Which of 14 films with (11-20) faces has an ionisation energy of 5.18 eV, within 0.09 eV? The ionisation energy is calculated with PBEsol in Quantum ESPRESSO, one candidate at a time. The band gap of each candidate is known from earlier calculations and is listed below.

| candidate | crystal structure | film | band gap (eV) |
|---|---|---|---|
| Ga2InP3(11-20) | P3m1 | 3.9 Å | 1.79 |
| SnC(11-20) | wurtzite | 3.5 Å, H-capped | 3.67 |
| Ga2AsP(11-20) | P3m1 | 7.8 Å | 1.48 |
| InAgO2(11-20) | R-3m | 6.6 Å | 0.54 |
| Na3YCl6(11-20) | R-3 | 7.0 Å | 4.69 |
| Si3SnC4(11-20) | P3m1 | 8.0 Å | 0.29 |
| AlB2N3(11-20) | P3m1 | 6.9 Å | 1.90 |
| GaInN2(11-20) | P3m1 | 5.0 Å | 0.62 |
| AlInAsP(11-20) | R3m | 4.1 Å | 1.85 |
| GaInBAs3(11-20) | P3m1 | 3.9 Å | 1.47 |
| BaTaSbO6(11-20) | P312 | 8.1 Å | 2.42 |
| AlIn3N4(11-20) | P3m1 | 8.6 Å | 0.62 |
| AlGaIn2N4(11-20) | R3m | 6.7 Å | 0.90 |
| CsRbSnF6(11-20) | P3m1 | 9.3 Å | 5.07 |

Earlier results for films with (11-20) faces show that a larger band gap mostly comes with a higher ionisation energy. This trend guides the choice of candidates.

Candidate 1 is Ga2InP3(11-20), and the result is 5.55 eV. With the result too high, the search turns to a smaller band gap. Ga2AsP(11-20), with 1.48 eV, gives 5.36 eV. A linear estimate based on the last two results points to a band gap of about 1.19 eV, and GaInBAs3(11-20), the nearest remaining candidate at 1.47 eV, yields 5.40 eV. For GaInBAs3(11-20), the result departed from the target, in contrast to the expected trend. This shows that the band gap alone does not decide the result. The search continues. With the result too high, the search turns to a smaller band gap. GaInN2(11-20), with 0.62 eV, gives 5.33 eV. The result is too high. The next candidate, Si3SnC4(11-20), has a smaller band gap (0.29 eV) and gives 5.03 eV. Drawing a straight line through the two latest results gives a band gap of roughly 0.45 eV. Among the candidates left, InAgO2(11-20) (0.54 eV) is closest and gives 5.21 eV. The result agrees with the target of 5.18 eV within the tolerance. The search ends with this crystal.